Finding a crystal with a target lattice parameter c among crystals of the NiAs type that contain arsenic

Our question is which of 10 crystals of the NiAs type that contain arsenic has a lattice parameter c of 5.53 Å, allowing a tolerance of 0.06 Å. We calculate the lattice parameter c with PBE in GPAW, one candidate after another. To guide the search, we use the mean atomic mass, which is already known for every candidate and is listed in the following table.

\begin{tabular}{lr}
\hline
candidate & mean atomic mass (u) \\
\hline
BAs & 43 \\
AlAs & 51 \\
CrAs & 63 \\
LiAs & 41 \\
TiAs & 61 \\
CdAs & 94 \\
CoAs & 67 \\
InAs & 95 \\
NiAs & 67 \\
GaAs & 72 \\
\hline
\end{tabular}

Earlier work on crystals of the NiAs type that contain arsenic shows a trend that helps here, since a higher mean atomic mass tends to come with a larger lattice parameter c. Following this trend, we can pick the next candidate more sensibly. We begin with TiAs, whose lattice parameter c comes out as 6.10 Å. Since the result is too high, the next candidate should have a lower mean atomic mass. BAs, at 43 u, gives 5.44 Å. That falls short of the target, so we move to a higher mean atomic mass and calculate AlAs (51 u). The result is 5.98 Å. This is where the search finishes, and it finishes without finding the crystal we wanted. From what we have learned so far, and following the rule behind the search, its mean atomic mass ought to fall between 43 u and 51 u. None of the remaining candidates has a mean atomic mass in that interval, so no further runs are needed. For reference, the best result came from BAs, at 5.44 Å.